Task: find which of 14 crystals of four elements had a band gap of 3.10 eV, within 0.10 eV. The band gap was calculated with WC in SIESTA 5.4.2, one candidate at a time. The table below records the mean nearest-neighbour distance of the candidates, taken from earlier calculations.

| candidate | mean nearest-neighbour distance (Å) |
|---|---|
| Ti2TaNbSi8 (Pm) | 2.5057 |
| ZrHf2SiO8 (Pm) | 1.9521 |
| GaIn3Sb3P (Amm2) | 2.6194 |
| InNi2CuSb (P3m1) | 2.5272 |
| BaSrZr2O6 (Cmmm) | 2.2154 |
| ScZnAlO4 (R3m) | 1.9318 |
| Ga2InSbAs2 (P3m1) | 2.5616 |
| MgSnTeSe (R3m) | 2.9184 |
| Pb4TeSe2S (Pmm2) | 3.0300 |
| LaYAl2O6 (Imm2) | 1.9846 |
| Ba4HfSnO8 (C2/m) | 2.2323 |
| La2TiBiO6 (P4/mmm) | 2.1705 |
| GaIn2SbP2 (P3m1) | 2.5563 |
| LaScAl2O6 (Imm2) | 1.9624 |

The next candidate was chosen using earlier results for crystals of four elements, in which a larger mean nearest-neighbour distance mostly came with a smaller band gap. The first crystal calculated was LaYAl2O6, with a result of 4.06 eV. Above target, so the search went to BaSrZr2O6, whose mean nearest-neighbour distance of 2.2154 Å is larger. Result: 3.06 eV. The value fell within the tolerance, so the search ended with this crystal.